Using PET-OMat-S as run in UPET, calculations are performed for CuAuPd4Sn2 (Pmmm) at several values of the biaxial strain in the (001) plane until its volume per atom lies within 0.020 Å³ of 16.147 Å³. For this question, the available settings are -4.5, -3, -1.5 and 0 %. Runs at any setting in between cannot be made.

At −3 %, the first run gives a value of 16.287 Å³. Stretching a crystal usually gives it more volume, as is known from physics. With the current value too high, this fixes the side on which the next setting lies, and −4.5 % was therefore run. Its result was 16.141 Å³. This is within the tolerance, and the search ends here after two runs.